The question is at what strain along [110] under uniaxial stress the volume per atom of InCuSe2 (I-42d) equals 24.568 Å³, give or take 0.010 Å³. Each run is an r2SCAN calculation in the unnamed code. Calculations can be done at -1.6, -0.8, 0, +0.8 and +1.6 % and at no other setting.

Run one is at -0.8 % and yields 24.495 Å³.

So far the result is too low. We know that stretching a crystal usually gives it more volume. That points to 0 %, which gives 24.565 Å³. The search ends at 0 %, where 24.565 Å³ is close enough to 24.568 Å³.